From a set of 8 sheets that contain tellurium, a crystal with an electron affinity of 3.93 eV (tolerance 0.02 eV) is sought. The calculations are carried out with vdW-DF-cx in SIESTA, for one candidate at a time. Earlier calculations provide the mean nearest-neighbour distance for every candidate, as given in the following table.

```
candidate,form,mean nearest-neighbour distance (Å)
InTe,single layer,2.829
MoTeSe,2 layers,2.624
GaTe,single layer,2.577
GeBi2Te4,2 layers,3.048
Bi2TeSe2,"turned 180°, Se over Se",2.965
MnBi2Te4,2 layers,3.000
GeSnSb4Te8,single layer,3.027
MoTe2,2 layers,2.744
```

Among sheets that contain tellurium, earlier results indicate that a larger mean nearest-neighbour distance mostly goes with a larger electron affinity. The choice of candidates follows this trend.

For the first candidate, GaTe, the calculation yields 3.67 eV.

Too low. The search turns to MoTe2, whose mean nearest-neighbour distance of 2.744 Å is larger, and finds 3.94 eV.

With this result inside the tolerance, the crystal sought has been found after two runs.